A longitudinal speed of sound of 7.769 km/s, to within 0.200 km/s, is the aim of a search among 13 crystals of three elements. Candidates are calculated one at a time with r2SCAN in the unnamed code. Earlier calculations give the following values of the volume per atom for the candidates.

```
candidate  structure  volume per atom (Å³)
Al2PN          P-4m2                  14.8
Rb3W2Cl9    P6_3/mmc                  27.5
TaPO5         P4/nmm                  11.9
Ga2MoO6     P4_2/mnm                  10.3
HfWN2          P-6m2                  11.0
Ti2CrPt      Heusler                  14.5
Si9GeSn2        P31m                  22.5
Th2InH4       I4/mcm                  14.2
Cu2GeSe3          Cm                  21.8
Sc2InN3         Immm                  11.8
AgPtW2          Pmm2                  15.7
HfNbSi          P3m1                  19.1
ScAlO3           R-3                  10.0
```

For crystals of three elements, a larger volume per atom has mostly been found together with a lower longitudinal speed of sound. The next candidate is chosen on this basis.

The search starts with HfWN2, giving 6.333 km/s. The value lies below the target. The next candidate, ScAlO3, has a smaller volume per atom (10.0 Å³) and yields 9.505 km/s. Too high a value is obtained, so the search moves to a larger volume per atom. For Ga2MoO6, with 10.3 Å³, the result is 7.779 km/s. This crystal is therefore the one sought, and the search is ended.